At which strain along [110] under uniaxial stress does the volume per atom of In (I4/mmm) come to 26.350 Å³, within 0.010 Å³? This is determined here with r2SCAN calculations carried out in the unnamed plane-wave code. For this question, the available settings are -0.8, 0, +0.8 and +1.6 %. Runs at any setting in between cannot be made.

The first calculation, at -0.8 %, gives 26.186 Å³. So far the value is too low. Since stretching a crystal usually gives it more volume, the next setting should lie on the side that corrects this, and 0 % was chosen. It gave 26.271 Å³.

A straight line through the last two results reaches the target at about +0.74 %. The nearest available setting is +0.8 %, which gives 26.351 Å³. This meets the target: at +0.8 % the result is 26.351 Å³, close enough to 26.350 Å³. The search took three runs.